Which of 15 arsenic-doped crystals that contain sulfur has a maximum gap near the Fermi level of 0.19 eV, within 0.03 eV? The maximum gap near the Fermi level is calculated with PBE+D3(BJ) in GPAW, one candidate at a time.

The table lists the change in volume per atom of each candidate from earlier calculations.

| candidate | crystal structure | defect | change in volume (%) |
|---|---|---|---|
| Ga3InSe2S2 | P3m1 | As-doped, cell of 32 atoms | -0.46 |
| W3MoSe3S5 | P3m1 | As-doped, cell of 36 atoms | -0.74 |
| WMoSeS3 | P3m1 | As-doped, cell of 36 atoms | -0.60 |
| WTeS | P-3m1 | As-doped, −2.25% biaxial strain in the (0001) plane, cell of 24 atoms | -1.51 |
| Ga3InS4 | P3m1 | As-doped, cell of 32 atoms | 0.16 |
| Mo2Se3S | Pmn2_1 | As-doped, cell of 24 atoms | -1.28 |
| Ga2CS | R3m | As-doped, cell of 28 atoms | 0.80 |
| Sn2SeS3 | P3m1 | As-doped, cell of 24 atoms | -1.98 |
| W2Mo2Se7S | Pm | As-doped, cell of 24 atoms | -1.02 |
| GaInSeS | R3m | As-doped, cell of 28 atoms | -0.78 |
| W2TeS3 | P3m1 | As-doped, cell of 24 atoms | -0.08 |
| WMoS4 | P-6m2 | As-doped, cell of 24 atoms | -0.26 |
| Bi2Sb2Se3S3 | R3m | As-doped, cell of 30 atoms | -1.22 |
| Mo2TeS3 | P3m1 | As-doped, cell of 24 atoms | -1.80 |
| ZrHfS4 | P-3m1 | As-doped, +1.5% biaxial strain in the (0001) plane, cell of 24 atoms | -0.77 |

For arsenic-doped crystals that contain sulfur, earlier results link a larger change in volume per atom to a larger maximum gap near the Fermi level in most cases, which guides the choice of candidate.

Calculated first, As-doped ZrHfS4 gives 0.24 eV. This is more than the target, which points toward a smaller change in volume per atom. As-doped W2Mo2Se7S, with -1.02 %, gives 0.52 eV. Against the rule of thumb, As-doped W2Mo2Se7S moved the result away from the target. The change in volume per atom alone does not decide, and the search continues. Since the result is too high, we turn to As-doped Sn2SeS3, which has a smaller change in volume per atom (-1.98 %). It gives 0.21 eV. This crystal is the one looked for, found after three runs.